Which of 12 films with (110) faces has an ionisation energy of 5.55 eV, within 0.10 eV? We calculate the ionisation energy one candidate at a time with r2SCAN in the unnamed code. Here is the band gap of each candidate, taken from earlier calculations.

| candidate | crystal structure | film | band gap (eV) |
|---|---|---|---|
| ZnBeTe2(110) | I-42d | 6.2 Å | 1.9 |
| BiAsSe(110) | Pnma | 3.5 Å | 0.6 |
| C(110) | diamond | 13.8 Å, H-capped | 2.4 |
| AuSbTe(110) | C2/c | 8.4 Å | 0.7 |
| AlN(110) | zinc blende | 9.3 Å | 3.1 |
| Cs2YAgF6(110) | Fm-3m | 6.6 Å | 3.6 |
| In2Ge2O7(110) | C2/m | 5.2 Å | 2.4 |
| AlGaInP3(110) | C222_1 | 15.9 Å | 0.9 |
| YSc2N3(110) | I4/mmm | 4.6 Å | 0.8 |
| MgSiP2(110) | I-42d | 8.1 Å | 1.3 |
| NiMoO4(110) | Cmcm | 14.1 Å | 1.2 |
| K3Na2Cl5(110) | – | 11 Å, Na at the surface | 4.7 |

Earlier results for films with (110) faces show that a larger band gap mostly goes with a higher ionisation energy. This guides the choice. First candidate: AuSbTe(110), with 5.02 eV. Too low. Next is NiMoO4(110), whose band gap is larger, at 1.2 eV. The result is 5.30 eV. A straight line through the last two results puts the target at a band gap of about 1.6 eV. Of the remaining crystals, ZnBeTe2(110) comes nearest (1.9 eV). It gives 5.62 eV. This crystal fits, and the search is done after three runs.